Among 16 crystals that contain arsenic, one is sought whose mean nearest-neighbour distance is 2.7749 Å, within 0.0400 Å. Each candidate is calculated in turn, using PET-MAD-S 1.6+D3(BJ) in UPET 0.3.1. The table below lists the mean atomic mass of each candidate. These values are already known.

| candidate | structure | mean atomic mass (u) |
|---|---|---|
| AlB7As8 | Pmm2 | 44 |
| GaAlAs2 | Pmn2_1 | 62 |
| Al2Ga2BiAs3 | Pm | 78 |
| NbAlAs2Br2 | Pm | 72 |
| AlInAsP | P3m1 | 62 |
| AlGaIn4As6 | Cm | 84 |
| LiZnAs | half-Heusler | 49 |
| Ga5SbAs2P2 | R3m | 68 |
| Al3GaAsP3 | R3m | 40 |
| As2Te3 | C2/m | 107 |
| Al4AsP3 | P-43m | 34 |
| Ca2Mg4Bi3As | Cm | 88 |
| Al2B4AsN5 | Amm2 | 20 |
| Al2Ga2SbAs3 | Amm2 | 67 |
| Al3SbAsP | Imm2 | 51 |
| AsPTe3 | C2/m | 98 |

For crystals that contain arsenic, a higher mean atomic mass mostly goes with a larger mean nearest-neighbour distance. The search uses this as a guide.

The first calculation is for Al2B4AsN5. Its mean nearest-neighbour distance is 1.4854 Å. Since this is too low, As2Te3 is chosen next. Its mean atomic mass, 107 u, is higher. It gives 2.8608 Å. On a straight line through the last two points, the target lies at a mean atomic mass of about 102 u. AsPTe3, with 98 u, is nearest among those left. Its result is 2.7700 Å. This crystal fits. Three runs were made in all.